Suppose we need HfNb3O8 (Pmmm) with a density of states near the Fermi level of 0.418 states/eV per atom, within 0.005 states/eV per atom. Which strain along [100] under uniaxial stress achieves this? Calculations with PBEsol in VASP will tell. Calculations are available only at the following settings: -2, -1, 0, +1 and +2 %.

Starting at +2 %, the calculation yields 0.507 states/eV per atom. Our first choice was an extreme setting, and it produced a value that is too high. Only one side of the range is left to search. Running +1 % gives 0.480 states/eV per atom. A straight line through the last two runs reaches the target at about −1.3 %. The nearest available setting is −1 %, which gives 0.433 states/eV per atom. Drawing a straight line through the last two points gives an estimate of about −1.6 %. We run the nearest setting, −2 %, and get 0.415 states/eV per atom. We have reached the target of 0.418 states/eV per atom within the tolerance, so we stop.

For reference, all runs from this exercise are collected here in the order they were carried out.

\begin{tabular}{lr}
\hline
strain (\%) & DOS within 0.4 eV of the Fermi level (states/eV per atom) \\
\hline
2 & 0.507 \\
1 & 0.480 \\
-1 & 0.433 \\
-2 & 0.415 \\
\hline
\end{tabular}